Among 11 crystals that contain caesium, one with a minimum direct gap of 4.264 eV is sought. The tolerance is 0.100 eV. Candidates are calculated one after the other with PBEsol in GPAW 26.7.0.

For each candidate, the formation energy is known from previous calculations. The table collects these values.

```
candidate	formation energy (eV/atom)
CsInS2 (I-42d)	-0.96
Cs3Rb3IBr2Cl3 (Cmm2)	-1.88
Cs2SiSe4 (C2/m)	-0.88
CsNa2As (Heusler)	-0.29
Cs2HfI3Cl3 (R3m)	-1.78
Cs2GeSnI6 (P4/m)	-1.09
CsAgF2 (P4/mmm)	-1.55
CsRb2ScF6 (I4/m)	-3.27
CsCu2Cl3 (Cmcm)	-1.01
CsInSe2 (I4/mcm)	-0.90
CsAlBr2Cl2 (R3m)	-1.30
```

Earlier results cover crystals that contain caesium. In them, a smaller minimum direct gap usually accompanies a higher formation energy. That trend guides which candidate comes next.

First candidate: CsRb2ScF6. The calculation gives 6.311 eV.

Too high. The next pick is Cs3Rb3IBr2Cl3, whose formation energy is higher, at -1.88 eV/atom. The result is 4.199 eV.

It matches the target of 4.264 eV. The search stops after two runs.